Which of 10 crystals that contain iron has a mean nearest-neighbour distance of 2.558 Å, within 0.020 Å? Mean nearest-neighbour distance is calculated for one candidate at a time with PBE in the unnamed plane-wave code.

The candidates and their known mean atomic mass:

| candidate | structure | mean atomic mass (u) |
|---|---|---|
| AlFe6SbN2 | Fm-3m | 51 |
| Ti4CrFe2Ir | R3m | 68 |
| FeSi | rock salt | 42 |
| Fe5Ni4Pt | Pmmm | 71 |
| MnGa2FeF10 | C2/m | 31 |
| FeNi | CsCl type | 57 |
| MnFeCo | I4mm | 57 |
| NbFe2 | P6_3/mmc | 68 |
| Fe2CoPd | I4/mmm | 69 |
| Al4Fe2CoNi | P4/mmm | 42 |

The choice of the next candidate follows a trend seen in earlier results for crystals that contain iron: a higher mean atomic mass mostly comes with a larger mean nearest-neighbour distance.

The first candidate is MnFeCo. Its mean nearest-neighbour distance is 2.444 Å. Below target. A candidate with a higher mean atomic mass is taken: Ti4CrFe2Ir, mean atomic mass = 68 u, giving 2.545 Å. The crystal sought has been found, after two runs.